The share of In replaced by Al at which the mean nearest-neighbour distance of GaIn4Sb3As2 (Cm) reaches 2.5507 Å within 0.0070 Å is sought. It is determined by r2SCAN calculations with VASP 6.6.1. The settings available for runs are limited to 0, 37.5, 50, 87.5 and 100 %.

The first run, at 37.5 %, gives 2.6193 Å. Since the result is too high and one run does not show the direction, 0 % is tried next. The result is 2.6862 Å. A straight line through the last two runs reaches the target at about 76 %. The nearest available setting is 87.5 %, which gives 2.5678 Å. The last step went the right way but not far enough, so 100 % is tried next. It gives 2.5492 Å. This result lies within the tolerance of the target value, so no further runs were made.